The 11 crystals of three elements are searched for a band gap of 2.334 eV, within 0.200 eV, by calculating one candidate at a time with HISS in the unnamed code. Structures had been relaxed with HSE06 before these calculations.

Known mean atomic mass of the candidates:

| candidate | mean atomic mass (u) |
|---|---|
| Sr2SnO4 (Cmce) | 51.1 |
| MgHgTe2 (I-42d) | 120.0 |
| ScVO4 (I4_1/a) | 26.6 |
| Ca2PN3 (Cmce) | 25.5 |
| Mg2Hg3Te5 (I-4m2) | 128.8 |
| Cd5S4O (I-4m2) | 70.6 |
| Sc2TeS2 (Immm) | 56.3 |
| LuNbO4 (I4_1/a) | 55.3 |
| LaAlO3 (cubic perovskite) | 42.8 |
| SrZrO3 (Imma) | 45.4 |
| Cd2SeS (I-42d) | 84.0 |

The choice is guided by earlier results for crystals of three elements: where the mean atomic mass is higher, the band gap is mostly smaller. First candidate: LaAlO3, giving 5.646 eV. Too high. Next is Cd2SeS, whose mean atomic mass is higher at 84.0 u, giving 2.156 eV. This crystal meets the target 2.334 eV within the tolerance and ends the search after two runs.